At what strain along [001] under uniaxial stress does the mean nearest-neighbour distance of Si2Sn (C2/m) reach 2.4343 Å, within 0.0010 Å? Calculations with PBEsol in the unnamed code answer this. Calculations can be done for -1, 0, +1 and +2 % and for no other setting.

Start at 0 %. This gives 2.4366 Å. So far the result is too high. We know that stretching a crystal usually moves its atoms apart. That points to -1 %, which gives 2.4312 Å. The search ends without a match. The target, 2.4343 Å, lies between the results for -1 % and 0 %, and both miss the tolerance. Closest: 0 %, giving 2.4366 Å. Linear interpolation puts the target near -0.4 %.